The 9 films that contain aluminium considered here are calculated one at a time with HSE06@PBE in GPAW, until one gives an ionisation energy of 8.198 eV within 0.100 eV. The crystal structures had previously been relaxed with r2SCAN.

The table below lists the band gap for each candidate, taken from earlier calculations.

```
candidate        crystal structure    film  band gap (eV)
AlB2N3(010)                     Cc  12.1 Å           3.81
Al3As2P(100)                 I-4m2   4.0 Å           2.80
Al2O3(100)                    C2/m  11.5 Å           6.28
AlB3P2N2(010)                   Cm   6.1 Å           1.81
AlInTl2Se4(100)              I-42m  12.0 Å           1.42
K2NaAlF6(110)                Fm-3m  11.5 Å           7.51
AlInSbP(11-20)                P3m1   6.4 Å           1.40
AlGa4As5(010)                   Cm   8.1 Å           1.72
GaAlAs2(11-20)                 R3m  12.2 Å           1.60
```

The choice is guided by earlier results for films that contain aluminium, in which a larger band gap is mostly accompanied by a higher ionisation energy.

The first candidate is AlB3P2N2(010), with an ionisation energy of 5.320 eV. The result falls short of the target. The next candidate is therefore Al2O3(100), whose band gap is larger at 6.28 eV, and it yields 8.250 eV. As the value meets the target of 8.198 eV within the tolerance, the search ends with this crystal.